What biaxial strain in the (001) plane gives Al2Ga2SbN3 (Pm) the density we want?

The question here is which biaxial strain in the (001) plane brings the density of Al2Ga2SbN3 (Pm) to 5.146 g/cm³, within 0.008 g/cm³. We answer it with r2SCAN calculations in VASP 6.6.1. The possible settings are -2.25, -1.5, -0.75 and 0 %. Runs at other values are not an option.

To begin with, a run at 0 % gives 4.990 g/cm³.

With the current value too low, we can use a simple physical fact. Stretching a crystal usually lowers its density. Following this, the search moves to −1.5 % and obtains 5.093 g/cm³.

The linear estimate from the last two runs is about −2.27 %. The nearest setting to that is −2.25 %, and the run there gives 5.143 g/cm³.

This is close enough to the target of 5.146 g/cm³, and the search stops.